Determination of the pressure that yields a prescribed lattice parameter b in Hf3Ti2Nb2C7 (Imm2)

For Hf3Ti2Nb2C7 (Imm2), the pressure giving a lattice parameter b of 4.3880 Å within 0.0050 Å is searched for, using PBEsol as implemented in VASP. The settings considered here are restricted to 0, 5, 10 and 20 GPa.

A first calculation at 0 GPa gives 4.4818 Å.

It is known that pressure usually shortens the lattice parameters. With the current value too high, the calculation was therefore repeated at 5 GPa, which yielded 4.4559 Å.

From a straight line through the two most recent results, the target is expected at about 18.1 GPa. The run is made at 20 GPa, the nearest available setting, and gives 4.3883 Å.

This lies within the tolerance, and the search was concluded after three runs.